The task was to find the pressure that brought the change in volume per atom of BaRuO3 (cubic perovskite) to -1.3 %, within 0.2 %. Each run was a PET-OMat-S calculation done in UPET. We could only run calculations at 2, 4, 6 and 8 GPa, so we limited the search to these settings.

As a starting point we chose 4 GPa. The result was -2.5 %. The result was too low. With only one point we could not know which way to go, so a second run at 6 GPa followed. It gave -3.6 %. We drew a straight line through the last two results. It crossed the target at about 1.8 GPa, so we ran the nearest available setting, 2 GPa, and got -1.3 %. That result fell within the tolerance of the target, and we ended the search after three runs.